Using PBEsol in GPAW, candidates from 13 crystals that contain copper are calculated one after another until one has a mean nearest-neighbour distance of 2.8793 Å, within 0.0200 Å.

Already available for all candidates is the mean atomic mass:

| candidate | structure | mean atomic mass (u) |
|---|---|---|
| CuS | P4_2/mmc | 47.8 |
| CaCuSe2 | P4/mmm | 65.4 |
| GaCuF4 | R-3m | 34.9 |
| GaCuHg2S4 | I-4 | 82.8 |
| TlCuSe2 | I-42d | 106.5 |
| In2FeCu4W | R-3m | 90.4 |
| InCuAg | Imma | 95.4 |
| Y2MgNiCu | Cmmm | 64.9 |
| RbTiCuN2 | P-4m2 | 45.0 |
| Ba2LaCu2BiO7 | Pmm2 | 66.3 |
| InCuAgRh | Pmmm | 97.3 |
| CuAgSn | P3m1 | 96.7 |
| Hf4CuAg | C2/m | 147.6 |

Earlier results for crystals that contain copper show that those with a higher mean atomic mass mostly have a larger mean nearest-neighbour distance. This guides the choice here. The first candidate is Ba2LaCu2BiO7. Its mean nearest-neighbour distance comes out at 2.2029 Å. Too low. Next comes Hf4CuAg, with a higher mean atomic mass of 147.6 u, giving 2.8697 Å. This crystal is the one looked for, found after two runs.